This search looked for a crystal among 13 crystals that contain nitrogen with a mean nearest-neighbour distance of 1.882 Å, within 0.020 Å. The mean nearest-neighbour distance was computed one candidate at a time, with LDA in the unnamed plane-wave code. The following table lists the candidates with their mean atomic mass, which did not need to be calculated.

| candidate | structure | mean atomic mass (u) |
|---|---|---|
| ZrMoSiN | R3m | 57.32 |
| Ge2N2O | Cmc2_1 | 37.85 |
| Ga3AlN4 | Amm2 | 36.52 |
| Al2GaInN4 | I-4 | 36.82 |
| HfTiTaN3 | P3m1 | 74.89 |
| Al3B5N8 | P3m1 | 15.44 |
| AlN | zinc blende | 20.49 |
| Al3BN4 | P-43m | 18.47 |
| TlCuSnN2 | P-4m2 | 82.93 |
| ScAlN2 | P3m1 | 24.99 |
| Sc3InN4 | Pm-3m | 38.21 |
| Sc3InN4 | Cmmm | 38.21 |
| Al5GaAs3P2N | Cm | 42.11 |

Among crystals that contain nitrogen, a higher mean atomic mass had mostly come with a larger mean nearest-neighbour distance in earlier results, so this trend was followed when picking candidates.

For the first candidate, Al2GaInN4, the mean nearest-neighbour distance was 1.918 Å.

Since the result was above the target, I moved to a lower mean atomic mass and took Ga3AlN4 (36.52 u). This gave 1.887 Å.

This identified the crystal that had been sought, so no more candidates were checked.